Task: find the pressure that brings the minimum direct gap of Si (R-3) to 1.041 eV (tolerance 0.020 eV). Method: SCC-DFTB, program: DFTB+ 25.1. Only the following settings are available for calculation: 0, 2.5, 5 and 7.5 GPa.

The search begins at 0 GPa, where the value is 0.825 eV. The first run lies at a limit of the range, and its result is too low. Only one direction is left. The run at 2.5 GPa gives 0.913 eV. Fitting a straight line to the last two runs gives roughly 6.1 GPa. The closest setting is 5 GPa, where the value is 0.993 eV. The linear estimate from the last two runs is about 6.5 GPa. The next run is at the nearest setting, 7.5 GPa, and gives 1.070 eV. The search ends without a match. The neighbouring settings 5 GPa and 7.5 GPa give results on either side of 1.041 eV, and both lie outside the tolerance. The nearer of the two is 7.5 GPa (1.070 eV). Linear interpolation places the target at about 6.6 GPa.

All runs are summarised below, in the order of execution.

```
pressure (GPa)  minimum direct gap (eV)
0                                 0.825
2.5                               0.913
5                                 0.993
7.5                               1.070
```